Which of 11 crystals of space group P3m1 has a longitudinal speed of sound of 8.5 km/s, within 0.2 km/s? To answer this, we calculate the longitudinal speed of sound of one candidate after another with PET-MAD-S 1.6 in UPET 0.3.1. Earlier calculations provide the volume per atom for every candidate. These values are collected below.

```
candidate     volume per atom (Å³)
HfMoSi                       17.73
Al3P2N                       16.89
Si9GePb2C12                  11.65
KNa3Au8                      21.03
Zn2Cd2TeSe2S                 26.21
Cd2HgTe2S                    31.91
TaWSiC                       13.07
Cd3HgTe2S2                   30.15
AlInAs2                      25.59
Ga5In3P8                     22.27
ScAl5N6                      11.05
```

For crystals of space group P3m1, earlier results indicate that the longitudinal speed of sound is mostly lower where the volume per atom is larger. The choice of candidate is guided accordingly.

The first candidate is Al3P2N. Its longitudinal speed of sound comes out as 8.1 km/s. Since the value is too low, the next candidate should have a smaller volume per atom. We choose TaWSiC (13.07 Å³), which gives 5.7 km/s. For TaWSiC, the value moved away from the target rather than toward it. The volume per atom is therefore not the only factor, and the search goes on. As the result is too low, we proceed to ScAl5N6, whose volume per atom of 11.05 Å³ is smaller. The calculation gives 9.6 km/s. The last two results suggest, on a straight line, a volume per atom of about 11.62 Å³. We therefore calculate Si9GePb2C12, whose volume per atom of 11.65 Å³ is the closest remaining, and obtain 8.6 km/s. The value is within the tolerance of the target, and this crystal is the one sought.